### Finding a crystal with a wanted change in volume per atom among point defects in crystals that contain indium

Which of 10 point defects in crystals that contain indium has a change in volume per atom of −1.3 %, within 0.1 %? We compute the change in volume per atom one candidate at a time with PET-OMAD-S+D3(BJ) in UPET.

Earlier calculations give the distance to the site's neighbours of each candidate:

| candidate | crystal structure | defect | mean distance to neighbours (Å) |
|---|---|---|---|
| Y3Sc2InN6 | P3m1 | Sr-doped, cell of 36 atoms | 2.48 |
| ScAlIn2N4 | Pm | 6.25% O | 2.13 |
| GaInP2 | R3m | Si-doped, cell of 28 atoms | 2.23 |
| GaIn3SbP3 | Pmm2 | 16.7% Sn | 2.66 |
| GaInO3 | R-3 | 25% Si | 1.84 |
| GaInAs2 | Cm | Zn-doped, cell of 24 atoms | 2.41 |
| InSb | I-4m2 | 25% Sn, +1% biaxial strain in the (001) plane | 2.83 |
| InAgS2 | I-42d | Pb-doped, cell of 32 atoms | 2.69 |
| ZnIn2O4 | spinel | 12.5% Ge | 1.95 |
| Ga3InCu4O8 | P2/m | Si-doped, cell of 32 atoms | 1.84 |

The choice is guided by earlier results for point defects in crystals that contain indium: where the distance to the site's neighbours is larger, the change in volume per atom is mostly larger. We start with ScAlIn2N4 with 6.25% O, which gives −0.1 %. Too high. Next is GaInO3 with 25% Si, with the smaller distance to the site's neighbours of 1.84 Å, giving −1.3 %. That is within tolerance. This crystal is the one looked for, and the search ends.